# On the density of states near the Fermi level of crystals that contain germanium and the choice of a crystal with a set value

Among 10 crystals that contain germanium, a crystal with a density of states near the Fermi level of 0.083 states/eV per atom, within 0.020 states/eV per atom, was sought by calculating the density of states near the Fermi level of one candidate after another with WC in Elk. The crystal structures used in these calculations had previously been relaxed with PBE.

The candidates are listed below together with their known mean atomic masses.

| candidate | mean atomic mass (u) |
|---|---|
| TiGe2 (Fddd) | 64 |
| LaGePb (P-6m2) | 140 |
| Cu3Ge (Cu3Au type) | 66 |
| Si3Ge2SnC2 (P3m1) | 47 |
| YCd2Ge2 (P-3m1) | 92 |
| Ge2SnPb3C2 (P3m1) | 114 |
| LuGaGe (P-6m2) | 106 |
| Ta2SiGe (Pmmm) | 116 |
| TaGe (P6_3/mmc) | 127 |
| Rh3Ge (Cu3Au type) | 95 |

The choice was guided by earlier results for crystals that contain germanium, in which a higher mean atomic mass usually accompanied a higher density of states near the Fermi level.

Starting with Rh3Ge, the calculation gives a density of states near the Fermi level of 1.254 states/eV per atom. As the value is above the target, Si3Ge2SnC2 is chosen next for its lower mean atomic mass of 47 u, and it gives 0.091 states/eV per atom. This crystal is therefore the one that was sought, and the search ended there.